For Ta5Si3 (I4/mcm), we need the biaxial strain in the (110) plane at which its in-plane stress comes to −3.67 GPa within 0.50 GPa. We find it with r2SCAN runs in VASP 6.6.1. Any run has to use one of -1, -0.5, +0.5 and +1 %.

We start at +0.5 % and obtain 2.17 GPa. The value so far is too high. Since more stretching needs more tensile stress, the next run uses −0.5 %, which gives −2.27 GPa. The linear estimate from the last two runs is about −0.82 %. At −1 %, the nearest setting available, the result is −4.64 GPa. Since −3.67 GPa falls between the results for the neighbouring settings −1 % and −0.5 %, and neither is within the tolerance, the search stops here. The nearer result is that of −1 %, −4.64 GPa. A straight line between the two reaches the target at roughly −0.80 %.

Below is every run from this study, in chronological order.

```
strain (%)	in-plane stress (GPa)
0.5	2.17
-0.5	-2.27
-1	-4.64
```